Which of these 14 crystals of space group Cmmm reaches a longitudinal speed of sound of 5.67 km/s, to within 0.20 km/s? To find out, we run PET-OMat-S calculations in UPET 0.3.1, one crystal after another.

For every candidate the mean atomic mass is known in advance, as shown here.

| candidate | mean atomic mass (u) |
|---|---|
| SnPb3S4 | 108.57 |
| SnPb3Se4 | 132.02 |
| SnPb3Te4 | 156.34 |
| Ge3SnS4 | 58.10 |
| Sc4AlGaN6 | 30.05 |
| Fe4Co3Pt | 74.41 |
| VSnS4 | 49.65 |
| MnNi2Pd2Pt3 | 121.30 |
| TiNbRu2O8 | 39.24 |
| MnFe6Pt | 73.14 |
| Al3Ga | 37.67 |
| YIr2ReSi2 | 119.29 |
| Hf3MoN4 | 85.93 |
| LaNiCu4 | 75.30 |

Among crystals of space group Cmmm, a higher mean atomic mass has mostly gone with a lower longitudinal speed of sound in earlier results, and the search uses this to choose candidates.

The first candidate is SnPb3Te4, and its longitudinal speed of sound comes out at 2.89 km/s. Below target. Going to a lower mean atomic mass, we calculate Hf3MoN4 (85.93 u) and get 5.82 km/s. Since the value is within the tolerance, this is the crystal the search was meant to find.